**The maximum zone-centre phonon frequency without LO shift of crystals of space group C2/m: selection of a crystal with the wanted value**

Among 12 crystals of space group C2/m, one with a maximum zone-centre phonon frequency without LO shift of 764 cm⁻¹ within 20 cm⁻¹ is searched for. Each candidate is calculated in turn with PBE using VASP 6.6.1.

Earlier calculations give the following values of mean nearest-neighbour distance for the candidates.

<table>
<tr><th>candidate</th><th>mean nearest-neighbour distance (Å)</th></tr>
<tr><td>Sc3AlN4</td><td>2.18</td></tr>
<tr><td>Y2ScInN4</td><td>2.35</td></tr>
<tr><td>WMoSi4</td><td>2.61</td></tr>
<tr><td>Nb2Mo3</td><td>2.76</td></tr>
<tr><td>Li2AlGaO4</td><td>1.99</td></tr>
<tr><td>Sc5AlN6</td><td>2.20</td></tr>
<tr><td>CaV2O6</td><td>1.79</td></tr>
<tr><td>Sc5GaN6</td><td>2.22</td></tr>
<tr><td>Sc3In2N5</td><td>2.26</td></tr>
<tr><td>TiGe3O8</td><td>1.91</td></tr>
<tr><td>Nb3Al8</td><td>2.72</td></tr>
<tr><td>TiO2</td><td>1.86</td></tr>
</table>

In choosing among the candidates, use is made of the observation that, for crystals of space group C2/m, a larger mean nearest-neighbour distance mostly goes with a lower maximum zone-centre phonon frequency without LO shift.

The first candidate is Nb3Al8, with a maximum zone-centre phonon frequency without LO shift of 344 cm⁻¹.

Since the value is too low, Li2AlGaO4 is calculated next for its smaller mean nearest-neighbour distance of 1.99 Å. The result is 620 cm⁻¹.

The result is too low. CaV2O6, whose mean nearest-neighbour distance is smaller at 1.79 Å, follows and gives 982 cm⁻¹.

From a straight line through the two latest results, a mean nearest-neighbour distance of about 1.91 Å is expected. Of the remaining crystals, TiGe3O8 (1.91 Å) is nearest, giving 776 cm⁻¹.

This crystal is therefore the one that was sought, and the search ends.